**A prescribed band gap for Ga3AlN4 (P3m1) and the strain along [0001] under uniaxial stress required to reach it**

The aim is to find the strain along [0001] under uniaxial stress that brings the band gap of Ga3AlN4 (P3m1) to 2.45 eV, within 0.01 eV. This is done by a sequence of calculations with PBEsol+D3 in SIESTA. The settings open to calculation are restricted to -1.6, -0.8, 0, +0.8 and +1.6 %.

The search is begun at -1.6 %, where 2.52 eV is obtained. A value that is too high was obtained in the first run, which used the end point of the range of settings. The remaining settings all lie on one side of it, and 0 % is taken next. It gives 2.38 eV. From a straight line through the two most recent results, the target is expected at about -0.80 %. At -0.8 %, the closest setting available, 2.45 eV is obtained. This is within the tolerance, and the search ends.

A summary of every run described so far is provided below, with the runs listed in the order in which they were made.

```json
[
  {"strain (%)": -1.6, "band gap (eV)": 2.52},
  {"strain (%)": 0, "band gap (eV)": 2.38},
  {"strain (%)": -0.8, "band gap (eV)": 2.45}
]
```